The aim was to find the biaxial strain in the (10-10) plane at which the in-plane stress of Zn5CdSeS5 (P3m1) reached 0.78 GPa, within 0.20 GPa. Each run was a PET-OMat-S calculation in UPET. No runs were possible at settings other than -1.6, -0.8, +0.8 and +1.6 %.

A first run was made at -0.8 %, giving -0.94 GPa. The last value was too low. The next setting, +1.6 %, was taken from the side indicated by the fact that more stretching needs more tensile stress, and the run gave 1.79 GPa. From the last two runs, a linear estimate placed the target near +0.71 %. The closest setting that could be used was +0.8 %, where the value was 0.91 GPa. This met the target within the tolerance. In all, three runs were made.